The task is to find one of 12 crystals of space group Pnma whose minimum direct gap is 4.14 eV, within 0.20 eV. The minimum direct gap is obtained from calculations with PBE in Quantum ESPRESSO, made for a single candidate at a time.

Earlier calculations provide the formation energy for every candidate, as collected below.

```
candidate,formation energy (eV/atom)
Mg3PN,-0.751
Li3NO4,-1.240
ScAlO3,-3.238
CsI3,-1.002
SrBr2,-2.254
CdAl2O4,-2.313
CsPbI3,-1.185
LaLuO3,-3.545
Li3PO4,-2.414
LiNbGeO5,-2.224
Sc2PbTe4,-0.968
Li2HClO,-1.702
```

Earlier results for crystals of space group Pnma show that those with a higher formation energy mostly have a smaller minimum direct gap. This guides the choice among the candidates.

We begin with Li3PO4, for which the calculation gives 5.86 eV. As the last result is too high, we move to Li3NO4, whose formation energy is higher at -1.240 eV/atom, and obtain 5.43 eV. The value is above the target, and the next candidate is therefore Mg3PN, whose formation energy of -0.751 eV/atom is higher. Its result is 1.62 eV. A straight line through the last two results puts the target at a formation energy of about -1.074 eV/atom. Of the candidates left, CsI3 comes nearest, with -1.002 eV/atom, and it gives 1.93 eV. The value is below the target, and the next candidate is therefore CsPbI3, whose formation energy of -1.185 eV/atom is lower. Its result is 2.54 eV. The search ends after five runs without a crystal that meets the requirement. Both the values obtained and the guiding rule indicate that a formation energy between -1.240 eV/atom and -1.185 eV/atom would be needed, yet no untried candidate has a formation energy in that range. Of the crystals examined, Li3NO4 came nearest, with 5.43 eV.